We looked for a crystal among 15 crystals of space group I4/mmm whose density is 9.326 g/cm³, within 0.300 g/cm³, calculating one candidate at a time using optB88-vdW in CP2K.

The mean atomic mass of every candidate is already known and is listed below.

```
candidate     mean atomic mass (u)
BaSe2                         98.4
Ba2TiO4                       55.2
Ba2ZrO4                       61.4
ZrAl3                         43.0
Zr2Pd                         96.3
ZrGa3                         75.1
Sn4PbSe5                     107.7
Nb2W2C3                       84.2
Hf2WC3                        96.1
WGe2                         109.7
Nb2Mo3                        94.7
Sr2Ti2Sb2OF2                  63.2
Nb2W3                        147.5
Sr2HfO4                       59.7
AlTc2                         73.7
```

Earlier results for crystals of space group I4/mmm show that those with a higher mean atomic mass mostly have a higher density. This guides the choice of the next candidate. The first candidate is AlTc2, whose density comes out at 8.614 g/cm³. Too low, so we looked for a higher mean atomic mass. The choice is ZrGa3, whose mean atomic mass is 75.1 u, and the result is 6.965 g/cm³. Contrary to the rule of thumb, ZrGa3 took the value further from the target. The mean atomic mass is evidently not the only factor, so the search carries on. Since the value is too low, the next candidate should have a higher mean atomic mass. That is Nb2Mo3, at 94.7 u, and it yields 9.374 g/cm³. This crystal meets the target of 9.326 g/cm³ and is the one we wanted. The search took three runs.